Biaxial strain in the (0001) plane and the minimum direct gap of MoSeS (P6_3mc)

This section determines the biaxial strain in the (0001) plane at which MoSeS (P6_3mc) has a minimum direct gap of 1.91 eV, within 0.02 eV, using HSE06@PBE in GPAW. With rev-vdW-DF2, the crystal structures had been relaxed prior to the calculations reported here. Runs are restricted to -1, 0, +1 and +2 %, and no intermediate settings can be computed.

At 0 %, the first run gives 2.04 eV. With the value above the target and only one run so far, a second run at +1 % is needed. It yields 1.92 eV. This lies within the tolerance, and the search ends here.